Question: which of 10 crystals of four elements has a band gap of 2.40 eV, within 0.10 eV? The band gap is calculated for one candidate at a time with WC in FLEUR MaX-R8.1. Geometries come from an earlier relaxation with PBE. Listed below, the mean atomic mass of every candidate, known beforehand.

| candidate | structure | mean atomic mass (u) |
|---|---|---|
| RbGeIBr2 | P4/mmm | 89.0 |
| KZrCuS3 | Cmcm | 48.3 |
| Al4NiCu2Pt | Pmm2 | 61.1 |
| LaAl2BiO6 | R32 | 49.8 |
| Na2AuBr2Cl | P3m1 | 73.0 |
| TaW2CN2 | Amm2 | 98.1 |
| SnPb3Se2S2 | Pmmm | 120.3 |
| Ca2ZrTiO6 | Fm-3m | 31.5 |
| SiGePbC | R3m | 80.0 |
| Ca2TiSnO6 | P4/mmm | 34.3 |

For crystals of four elements, mean atomic mass and band gap have mostly moved in opposite directions in earlier results: a higher mean atomic mass, a smaller band gap. Candidates are picked accordingly.

1. Run 1: SiGePbC. Result 0.00 eV.
2. Being below the target, this result points to a crystal with a lower mean atomic mass. Ca2ZrTiO6, whose mean atomic mass is 31.5 u, gives 2.40 eV.

This crystal is the one sought. Search complete.